The aim of this search is the share of Zn replaced by Cd that brings the Poisson's ratio of Zn4TeSe2S (P-42m) to 0.324 within 0.002. All runs use PET-OMAD-S in UPET. Runs are possible only at 25, 50, 75 and 100 %, so the answer has to come from these settings.

I started at 100 %, which gives 0.365. Since the first value, taken at one end of the available settings, was too high, the remaining candidates all lie on a single side. Next comes 50 %, and it gives 0.339. Drawing a straight line through the last two results, I estimate the target at roughly 21 %. I ran the closest available setting, 25 %, and got 0.323. This result lies within the tolerance, and I ended the search at this point.